Our goal is a crystal with a surface energy of 1.2 J/m², within 0.1 J/m², chosen from 12 films with (11-20) faces that contain nickel. The calculations use MACE-MPA-0 in MACE 0.3.16, and we run them for one candidate at a time. Here are the candidates together with their mean nearest-neighbour distances, taken from earlier calculations.

```
candidate          crystal structure   film  mean nearest-neighbour distance (Å)
NiPd(11-20)                     R-3m  8.1 Å                               2.5212
NiBi(11-20)                NiAs type  8.2 Å                               2.6339
Al4NiCu2(11-20)                  R3m  5.5 Å                               2.5166
Al3Ni(11-20)                    R-3m  7.2 Å                               2.4966
NiPdBi2(11-20)                 P-3m1  6.3 Å                               2.6751
TiNiSi4(11-20)                  R-3m  7.3 Å                               2.3499
Co2NiPd(11-20)                  R-3m  3.8 Å                               2.3885
CoNiRu(11-20)                   P3m1  3.9 Å                               2.4013
AlNi2AuSb2(11-20)                R3m  8.3 Å                               2.5183
NiAs(11-20)                NiAs type  5.5 Å                               2.3586
ZnInNiBi(11-20)                 P3m1  8.6 Å                               2.5722
Ni(11-20)                        hcp  6.1 Å                               2.3379
```

Let us use what is already known about films with (11-20) faces that contain nickel. For these crystals, earlier results show that a larger mean nearest-neighbour distance mostly comes with a lower surface energy, and this helps us decide which candidate to try.

We begin the search with NiPdBi2(11-20). The result is 0.7 J/m². Too low. So the next pick has a smaller mean nearest-neighbour distance. ZnInNiBi(11-20), with 2.5722 Å, gives 0.6 J/m². With ZnInNiBi(11-20), the value went the wrong way, even though the rule of thumb suggested otherwise. This shows that the mean nearest-neighbour distance alone does not decide the result. The search goes on. Since the value is too low, a crystal with a smaller mean nearest-neighbour distance is chosen next. This is Al3Ni(11-20), with 2.4966 Å, and it gives 1.2 J/m². Because this result is within the tolerance, this crystal is the one we were looking for.